Finding the thickness of a film with (001) faces that gives AlAs (Pa-3) the electron affinity I want

To find the thickness of a film with (001) faces at which AlAs (Pa-3) has an electron affinity of 3.85 eV (within 0.02 eV), I ran a series of PBEsol calculations with VASP 6.6.1. Only 3.5, 7, 10.4 and 13.9 Å are available as settings for the runs.

The first run, at 10.4 Å, gives 4.20 eV.

That is higher than wanted. To find out in which direction to move, a second run was done at 3.5 Å, with the result 3.84 eV. That is within the tolerance of the target, so the search stops here.